### Crystals that contain oxygen: search for a crystal with the required volume per atom

Which of 11 crystals that contain oxygen has a volume per atom of 23.3 Å³, within 0.4 Å³? Candidates were calculated one at a time using PBEsol in the unnamed plane-wave code. The candidates and their known mean atomic mass were as follows.

\begin{tabular}{lrr}
\hline
candidate & structure & mean atomic mass (u) \\
\hline
La2SnPbO2 & P4mm & 105.95 \\
SiGeSn2O8 & P2 & 38.84 \\
ZrNb2Pb3O9 & Cmmm & 69.51 \\
Ca3SiO & Pm-3m & 32.86 \\
Sr2ZrPbO6 & Fm-3m & 56.97 \\
Nb4O5 & P4\_2/nmc & 50.18 \\
Li2PbO2 & P2\_12\_12\_1 & 50.62 \\
SrCaRu2O6 & P4/nbm & 42.58 \\
Mg3TeO6 & R-3 & 29.65 \\
Nb2Cu3O8 & P-1 & 38.80 \\
Fe4TeSeO12 & Cmmm & 34.55 \\
\hline
\end{tabular}

Among crystals that contain oxygen, earlier data showed mean atomic mass and volume per atom mostly rising together: a higher mean atomic mass usually meant a larger volume per atom. Candidates were picked accordingly.

The initial candidate, Nb4O5, yielded a volume per atom of 11.6 Å³. To bring the value up, a higher mean atomic mass was needed. La2SnPbO2, at 105.95 u, was calculated and returned 23.1 Å³. The requirement was met, and no further crystals were examined.